Selecting a crystal from films with (11-20) faces that contain phosphorus by its electron affinity

Goal: one of 9 films with (11-20) faces that contain phosphorus with an electron affinity of 4.7 eV, within 0.1 eV. Candidates are calculated singly with revTPSS in VASP. The crystal structures used here had been relaxed beforehand with PBEsol. The table gives the band gap of each candidate, taken from earlier calculations.

```
candidate,crystal structure,film,band gap (eV)
AsP(11-20),R3m,5.4 Å,0.272
Na4HgP2(11-20),R-3m,5.0 Å,0.978
Al2AsP(11-20),R3m,13.8 Å,0.896
AlBP2(11-20),R3m,3.5 Å,1.702
Ga5As2P3(11-20),R3m,7.8 Å,1.072
Al2InAsP2(11-20),P3m1,8.0 Å,1.241
In3AsP2(11-20),P3m1,8.4 Å,1.274
Ga5As4P(11-20),R3m,6.0 Å,0.184
Cd2PI(11-20),P3m1,10.9 Å,1.179
```

Earlier results for films with (11-20) faces that contain phosphorus show that those with a larger band gap mostly have a smaller value of electron affinity. I use this to choose the next candidate.

1. The first candidate is Na4HgP2(11-20), with an electron affinity of 1.9 eV.
2. The result is below the target. Next is Ga5As4P(11-20), with a smaller band gap of 0.184 eV, which gives 4.9 eV.
3. Drawing a straight line through the last two points, I expect the target near a band gap of 0.237 eV. I take AsP(11-20), at 0.272 eV the nearest one left, and get 4.7 eV.

With this crystal the search is complete after three runs.